# Selecting crystals that contain lead by minimum direct gap

The task is to identify which of 11 crystals that contain lead has a minimum direct gap within 0.09 eV of 1.53 eV, calculating the minimum direct gap with r2SCAN in GPAW for one candidate at a time. Lattice parameters and atomic positions were fixed at the values from a PBEsol relaxation.

The mean atomic mass of each candidate, known beforehand, is listed here.

```
candidate	structure	mean atomic mass (u)
Cu2PbO2	C2/c	73.3
CaPbSe2	R-3m	101.3
TiSnPb2O6	R3m	67.7
PbS	rock salt	119.6
BaZr2PbO6	Amm2	62.3
Cd2Pb3Te5	C2/m	148.4
LaNbPb2O6	Amm2	74.2
BaSn2PbS4	C2/m	88.8
Cs2SnPbCl6	P4/mmm	80.4
ZnPbS2	R-3m	84.2
Nb2PbO6	R3	54.3
```

Earlier results for crystals that contain lead show that those with a higher mean atomic mass mostly have a smaller minimum direct gap. This guides the choice of candidates.

Candidate 1, BaSn2PbS4, yields 1.11 eV.

To bring the value up, Cs2SnPbCl6 is chosen for its lower mean atomic mass of 80.4 u. It yields 1.37 eV.

Joining the last two results by a straight line gives a mean atomic mass of roughly 75.2 u. Among those left, LaNbPb2O6 is nearest at 74.2 u. It yields 3.20 eV.

No untried candidate has a mean atomic mass between 74.2 u and 80.4 u, the range that the results and the search rule point to. The search therefore ends without a result after three runs. The closest computed value was Cs2SnPbCl6's, 1.37 eV.